The aim was a volume per atom of 10.89 Å³ for TiWO4 (Cmmm), within 0.01 Å³, by varying the strain along [010] under uniaxial stress. Calculations used PBEsol in Quantum ESPRESSO. Only 0, +1, +2 and +3 % are available as settings for the runs.

We started at +1 %. This gives 10.81 Å³. The current result is too low. Because stretching a crystal usually gives it more volume, the search moved to +3 %, which gave 10.96 Å³. A straight line through the last two runs points to about +2.1 %. The run at +2 %, the nearest setting, gives 10.89 Å³. This is within the tolerance, and the search ends.